### Finding the biaxial strain in the (11-20) plane that gives a target mean nearest-neighbour distance for SiC (P3m1)

Target: mean nearest-neighbour distance of SiC (P3m1) equal to 1.8625 Å within 0.0020 Å, varying biaxial strain in the (11-20) plane. Method r2SCAN, code unnamed. Only -1.5, 0, +1.5 and +3 % can be run, and nothing in between.

Starting at 0 % gives 1.8849 Å. The last value is too high, and stretching a crystal usually moves its atoms apart. The next setting is therefore -1.5 %, with a result of 1.8634 Å. This meets the target within the tolerance. Total: two runs.